## Which of the crystals that contain sulfur has the maximum atomic spin moment we need

To find a crystal with a maximum atomic spin moment of 0.19 μB (within 0.04 μB) among 9 crystals that contain sulfur, I ran PBE calculations in FLEUR MaX-R8.1, one candidate after another. The structures had already been relaxed with PBE+D3(BJ) before any of these calculations. Earlier calculations already give us the density of states near the Fermi level for every candidate, listed here:

```
candidate,DOS within 0.2 eV of the Fermi level (states/eV per atom)
HfVS4 (P2/m),0.46
V2Se3S (P3m1),0.42
NiPS3 (C2/m),0.27
NbReS4 (P-6m2),0.71
VMoS4 (P-6m2),0.32
VMoSe3S (P3m1),0.33
ReMoSeS3 (P3m1),0.60
VSnSe2S2 (C2/m),0.56
VSnSeS3 (P3m1),0.39
```

Among crystals that contain sulfur, a higher density of states near the Fermi level usually goes with a smaller maximum atomic spin moment, at least in earlier results. That steered which candidates I picked.

HfVS4 was calculated first and gave a maximum atomic spin moment of 0.99 μB. With the result too high, I turned to NbReS4, which has a higher density of states near the Fermi level (0.71 states/eV per atom), and obtained 0.19 μB. This crystal fits the target, so no further candidates needed checking.